### The biaxial strain in the (001) plane at which SiCN2 (Pmn2_1) attains a given band gap

A search was made for the biaxial strain in the (001) plane at which the band gap of SiCN2 (Pmn2_1) equals 1.492 eV to within 0.006 eV, using PBEsol as implemented in VASP. Calculations are available only at 0, +1, +2 and +3 %, so the search is confined to these settings.

Starting at 0 %, the calculation gives 1.364 eV.

With the first run placed at one end of the range of settings and its result too low, the remaining candidates all lay on one side, and the following run, at +2 %, gave 1.428 eV.

The previous step fell short of the target, so the setting was taken further, to +3 %, where the value is 1.492 eV.

This is close enough to the target of 1.492 eV, and the search ended after three runs.

The following table gathers all of the runs described above, arranged in the order in which they were made.

```
strain (%)  band gap (eV)
0                   1.364
2                   1.428
3                   1.492
```